The task is to find, among 14 crystals that contain mercury, a crystal with a band gap of 0.86 eV. The tolerance is 0.04 eV. The calculations use HSE06 in the unnamed code, one candidate at a time. The geometries come from an earlier relaxation with PBE, a separate method. The mean atomic mass of all candidates is already available. It is listed below.

| candidate | structure | mean atomic mass (u) |
|---|---|---|
| ZnHgTeSe | P3m1 | 118.1 |
| HgCdTe2 | P-4m2 | 142.1 |
| ZnCd4Hg3Se8 | Cm | 109.3 |
| Zn2CdHgSe4 | Pmm2 | 95.0 |
| MgHgTeSe | P3m1 | 107.9 |
| HgSe | zinc blende | 139.8 |
| Zn4CdHg3Se8 | R3m | 100.5 |
| ZnHgSe2 | R3m | 106.0 |
| HgTe | zinc blende | 164.1 |
| Hg2TeSe | P-4m2 | 151.9 |
| Hg3TeS2 | P3m1 | 132.2 |
| Hg4GeSnSe8 | C2 | 116.1 |
| ZnHg2S3 | Imm2 | 93.8 |
| ZnHgO2 | P3m1 | 74.5 |

Among crystals that contain mercury, a higher mean atomic mass mostly goes with a smaller band gap. Earlier results show this. We use it to choose the next candidate.

We start with ZnHgSe2. The calculation gives 0.64 eV. This result is too low. A crystal with a lower mean atomic mass is tried next. That is ZnHg2S3, with a mean atomic mass of 93.8 u. It gives 1.08 eV. Drawing a straight line through the two latest results gives a mean atomic mass of about 99.9 u. The nearest candidate left is Zn4CdHg3Se8, with a mean atomic mass of 100.5 u. Its result is 0.85 eV. The value meets the target of 0.86 eV. The search ends with this crystal.